This entry follows a search among 8 crystals of space group C2/m that contain fluorine for a net spin moment per atom of 0.14 μB, to within 0.01 μB. Each candidate was calculated in turn with PBE in the unnamed code.

For reference, here is the volume per atom of every candidate, taken from previous calculations.

\begin{tabular}{lr}
\hline
candidate & volume per atom (Å³) \\
\hline
K2MgFeF6 & 14.1 \\
Na2CrFeF6 & 12.5 \\
K2CuF4 & 15.9 \\
K2MgMnF6 & 14.4 \\
Na2MnFeF6 & 12.6 \\
MnGa2FeF10 & 13.5 \\
MnAl2FeF10 & 12.5 \\
Na2FeCoF6 & 12.1 \\
\hline
\end{tabular}

The choice is guided by earlier results for crystals of space group C2/m that contain fluorine. In these, crystals with a larger volume per atom mostly have a smaller net spin moment per atom.

The first candidate is K2MgFeF6, whose net spin moment per atom comes out at 0.40 μB. Too high, so we looked for a larger volume per atom. The choice is K2CuF4, whose volume per atom is 15.9 Å³, and the result is 0.14 μB. That settles it. This crystal is the one looked for, after two runs in total.